To find which of 17 crystals that contain sulfur has a minimum direct gap of 1.66 eV within 0.08 eV, I calculated the candidates one by one using GPAW at the r2SCAN+D3(BJ) level. The search draws on the known mean atomic mass of each candidate, given in this table.

| candidate | mean atomic mass (u) |
|---|---|
| SI2 (rutile) | 95.29 |
| GeSnS4 (P3m1) | 53.26 |
| Al2Ga6Te3Se3S2 (Pm) | 72.26 |
| ZrSn3Se4S4 (P-3m1) | 74.29 |
| Al2SeS (P-6m2) | 41.25 |
| W2SnSe2S4 (Cm) | 85.84 |
| MgCdSeS (P3m1) | 61.94 |
| Hf2SnS6 (C2/m) | 74.23 |
| Na3PS4 (I-43m) | 28.52 |
| WSeS (C2/m) | 98.29 |
| W2SeS3 (Cm) | 90.47 |
| BiSb3Te3S3 (Cm) | 105.32 |
| TiPt2Se4S2 (Cm) | 90.89 |
| Sn3Se5S (P31m) | 87.01 |
| GeSn3S8 (P2/m) | 57.10 |
| Sb4Te4SeS (Cm) | 110.85 |
| Mo2TeS3 (Cm) | 69.28 |

Among crystals that contain sulfur, a higher mean atomic mass has mostly gone with a smaller minimum direct gap in earlier results. This guided the choice of candidates.

1. I began with MgCdSeS, which gave 2.00 eV.
2. To bring the value down, I chose Hf2SnS6, whose mean atomic mass is higher at 74.23 u. Its result was 1.71 eV.

That places the crystal within the tolerance, and the search among the candidates ended there.